We want the share of Al replaced by Sc at which the volume per atom of MgZnAl4O8 (F-43m) comes to 9.8 Å³, give or take 0.1 Å³. Calculations with SevenNet-l3i5 in SevenNet should tell us. We can run the calculations at 0, 25, 50, 75 and 100 % and at no other settings.

The first run, at 100 %, gives 12.2 Å³. Run one was already at the end of the range, and the value was too high. That leaves one direction to go, so the next run used 50 %. Result: 11.0 Å³. That moved toward the target but fell short, so we push on to 25 % and get 10.4 Å³. We are heading the right way, just not far enough yet. At 0 % the result is 9.8 Å³. That is inside the tolerance, so the search stops here after four runs.